Searching crystals of space group P4mm for a wanted volume per atom

This search goes through 11 crystals of space group P4mm to find a volume per atom of 14.8 Å³, within 0.6 Å³. We calculate the volume per atom with r2SCAN in VASP 6.6.1 for one crystal at a time.

For every candidate, we already know the mean atomic mass, listed here:

| candidate | mean atomic mass (u) |
|---|---|
| MnFeNiPd | 69.0 |
| Ca2TiSnO6 | 34.3 |
| Al5Ni3CuRh | 47.7 |
| KTiO3 | 27.0 |
| MnFeNiPt | 91.1 |
| TiGeO3 | 33.7 |
| LaInAg2Se2O2 | 82.4 |
| BaSnS3 | 70.4 |
| CuRhMo2 | 89.6 |
| SrHfSb2Te2 | 127.5 |
| TiTaZnPt | 122.3 |

Among crystals of space group P4mm, a higher mean atomic mass mostly goes with a larger volume per atom, as earlier results show. The search uses this to choose its candidates. The first candidate, TiTaZnPt, gives 15.9 Å³. The result lies above the target. We therefore turn to CuRhMo2, whose mean atomic mass of 89.6 u is lower, and obtain 14.3 Å³. With this result, the search has found the crystal it needs.